This section locates the pressure at which the calculated lattice parameter a of ZrPbAsN (P3m1) equals 3.408 Å, within 0.003 Å. All runs use rev-vdW-DF2 in VASP. The accessible settings are restricted to 0, 1, 2 and 4 GPa.

We start at 0 GPa and obtain 3.466 Å. The value obtained so far is too high. It is known that pressure usually shortens the lattice parameters, so the search moves to 1 GPa and obtains 3.451 Å.

A linear estimate from the last two points places the target near 3.9 GPa. We run the closest setting, 4 GPa, and obtain 3.408 Å. This value falls inside the tolerance, which concludes the search.

The complete sequence of runs is given in the table below.

```
pressure (GPa)	a (Å)
0	3.466
1	3.451
4	3.408
```